The aim is to find, among 12 films that contain nitrogen, one with a density of states near the Fermi level of 0.67 states/eV per atom ± 0.01 states/eV per atom. Candidates are calculated one by one with PBE in SIESTA 5.4.2. The table below lists the mean nearest-neighbour distance of each candidate from earlier calculations.

| candidate | crystal structure | film | mean nearest-neighbour distance (Å) |
|---|---|---|---|
| MoN(11-20) | WC type | 7.2 Å | 2.1268 |
| ZnSnN2(11-20) | P-6m2 | 7.4 Å | 2.0927 |
| ZrN(10-10) | NiAs type | 11.0 Å | 2.2585 |
| Zr2TiN3(001) | I4/mmm | 20.3 Å | 2.1860 |
| Ta3W2N5(10-10) | – | 8 Å, W at the surface | 2.0714 |
| TaN(11-20) | WC type | 8.7 Å | 2.1649 |
| Ta3Nb2N5(10-10) | – | 8 Å, Nb at the surface | 2.0861 |
| Ca2N(11-20) | R-3m | 5.3 Å | 2.2530 |
| HfTi3N4(010) | C2/m | 4.6 Å | 2.0612 |
| Ta3Mo2N5(10-10) | – | 8 Å, Mo at the surface | 2.0673 |
| HfN(001) | rock salt | 4.5 Å | 2.2625 |
| WMoN(110) | I4_1md | 4.5 Å | 1.9862 |

Among films that contain nitrogen, earlier results link a larger mean nearest-neighbour distance to a lower density of states near the Fermi level in most cases. We use this to choose.

The search begins with ZrN(10-10). The calculated density of states near the Fermi level is 0.39 states/eV per atom. Too low. Next is MoN(11-20), whose mean nearest-neighbour distance is smaller at 2.1268 Å. The result is 0.67 states/eV per atom. This is the crystal sought. The search ends after two runs.